Which of 11 crystals of two elements has a maximum zone-centre phonon frequency without LO shift of 176 cm⁻¹, within 20 cm⁻¹? The maximum zone-centre phonon frequency without LO shift is calculated with PET-OMAD-S in UPET, one candidate at a time.

The mean atomic mass of each candidate is known in advance, as the table shows:

| candidate | structure | mean atomic mass (u) |
|---|---|---|
| ZrO2 | P2_1/c | 41.07 |
| Sb2Se | I4_1/amd | 107.50 |
| WO3 | P4/nmm | 57.96 |
| HgF2 | fluorite | 79.53 |
| Al3Rh | P-6m2 | 45.96 |
| Cu3Pt | Cu3Au type | 96.43 |
| TaSe4 | P4/mcc | 99.37 |
| TeSe | P4/mmm | 103.29 |
| In4Cu | Ccce | 104.57 |
| LuSe | rock salt | 126.97 |
| NiSi | Pnma | 43.39 |

For crystals of two elements, the mean atomic mass and the maximum zone-centre phonon frequency without LO shift tend to move in opposite directions. Earlier results show that a higher mean atomic mass mostly means a lower maximum zone-centre phonon frequency without LO shift. The search follows that hint.

The first calculation is for LuSe. It yields 145 cm⁻¹. That is too low, so the next candidate should have a lower mean atomic mass. The choice is In4Cu, whose mean atomic mass is 104.57 u. It gives 169 cm⁻¹. This crystal matches 176 cm⁻¹ closely enough. The search is over.